### Setting the lattice parameter b of KScZr2O6 (Amm2) by pressure

We need the pressure that brings the lattice parameter b of KScZr2O6 (Amm2) to 5.545 Å, within 0.007 Å. Runs are made with PBEsol in the unnamed plane-wave code. We can run at 0, 4, 8 and 16 GPa and at no other setting.

First run, at 0 GPa: 5.684 Å.

Current result: too high. From physics, pressure usually shortens the lattice parameters. So the search moves to 8 GPa. Result: 5.602 Å.

By a straight line through the last two results, the target lies at about 13.6 GPa. Closest setting: 16 GPa. It gives 5.541 Å.

This is within the tolerance. The search ends after three runs.